The task: find the biaxial strain in the (001) plane at which InTe2 (P-3m1) has a volume per atom of 30.24 Å³, give or take 0.05 Å³. Calculations with PBE, run in GPAW, will answer it. In this tutorial, the only settings we can run are -2, -1, 0, +1 and +2 %.

At 0 %, the first run comes out at 30.81 Å³. So far the value is too high. Since stretching a crystal usually gives it more volume, the next setting should lie on the side this points to, so we try -1 %. It gives 30.54 Å³. Next, we draw a straight line through the last two points. It meets the target near -2.1 %, so we run at -2 %, the closest setting, and get 30.27 Å³. That is within the tolerance of the target, so the search is finished.